This search looked among 9 point defects in crystals that contain tantalum for one with a change in volume per atom of 1.131 %, within 0.070 %. Candidates were calculated one after another using PBE+D3(BJ) in VASP. Values of the distance to the site's neighbours were available from earlier calculations for all candidates. They are collected in the table below.

| candidate | crystal structure | defect | mean distance to neighbours (Å) |
|---|---|---|---|
| Ta2PdSe2S4 | Cm | 16.7% Hf | 2.6345 |
| Ta2W2Te3Se5 | P3m1 | P-doped, cell of 36 atoms | 2.4595 |
| TaSeS | P3m1 | 6.25% As | 2.6273 |
| Ta2PdS6 | C2/m | Sb-doped, cell of 27 atoms | 2.9421 |
| TaBiS4 | P-6m2 | Sn-doped, cell of 24 atoms | 2.5804 |
| TaMoS4 | P-6m2 | V-doped, −1.2% biaxial strain in the (0001) plane, cell of 24 atoms | 2.3552 |
| Ta2CuS4 | P3m1 | P-doped, cell of 28 atoms | 2.4538 |
| Ta2TeSe3 | P3m1 | As-doped, cell of 36 atoms | 2.5716 |
| TaMo3S8 | Pmm2 | P-doped, cell of 24 atoms | 2.4516 |

Candidates were chosen using a trend seen in earlier results for point defects in crystals that contain tantalum, where a larger distance to the site's neighbours mostly came with a larger change in volume per atom.

1. The first candidate was P-doped TaMo3S8, with a change in volume per atom of -0.412 %.
2. This was too low, so a crystal with a larger distance to the site's neighbours came next: Ta2PdSe2S4 with 16.7% Hf, with a distance to the site's neighbours of 2.6345 Å. It gave 1.060 %.
3. The value fell short of the target, so the search moved to a larger distance to the site's neighbours, taking Sb-doped Ta2PdS6 (2.9421 Å). It gave 1.247 %.

No crystal was found. Over three runs, the computed values, together with the search rule, narrowed the expected distance to the site's neighbours to the range from 2.6345 Å to 2.9421 Å. No untried candidate lay in this range. The closest computed value was 1.060 %, for Ta2PdSe2S4 with 16.7% Hf.